We want the biaxial strain in the (001) plane at which the mean nearest-neighbour distance of ZrHfO4 (P-4m2) reaches 2.066 Å, within 0.002 Å, and we find it with PBE calculations in CP2K. The settings we can actually compute are -3, -2, -1 and 0 %, and that is the full list.

The first run, at −3 %, gives 2.035 Å. Right now we are too low. Here the physics helps: stretching a crystal usually moves its atoms apart. That points us to −1 %, which gives 2.055 Å. A straight line through our last two results says about +0.1 %. We pick 0 %, the setting nearest to it, and get 2.066 Å. We now hit 2.066 Å within the tolerance, which finishes the search after three runs.